This entry searches 9 crystals that contain lithium for one with a density of 5.0 g/cm³, within 0.1 g/cm³. Candidates are calculated one by one with PBE+D3(BJ) in SIESTA.

The mean atomic mass is known for all candidates and is given here.

```
candidate  structure  mean atomic mass (u)
BaLi4N2     I4_1/amd                 27.59
Li3Bi          Fm-3m                 57.45
LiGaF4          R-3m                 25.44
Li3LaBi2       P-3m1                 96.28
Li2Bi2SO3       Imm2                 63.99
NaLiO         P4/nmm                 15.31
LiLaF4         P-6m2                 36.97
LiGaCl4         C2/m                 36.41
Li6IClO2      P4/mmm                 23.60
```

For crystals that contain lithium, mean atomic mass and density mostly rise together: a higher mean atomic mass, a higher density. This guides which candidate comes next.

Run 1 is BaLi4N2. Its density comes out as 3.1 g/cm³.

Below the target. A higher mean atomic mass is needed, so Li3Bi comes next, with 57.45 u. Its result is 5.4 g/cm³.

This is too high. The next candidate is LiLaF4, whose mean atomic mass is lower, at 36.97 u. It gives 5.0 g/cm³.

This is the one that was looked for, with the target of 5.0 g/cm³ met.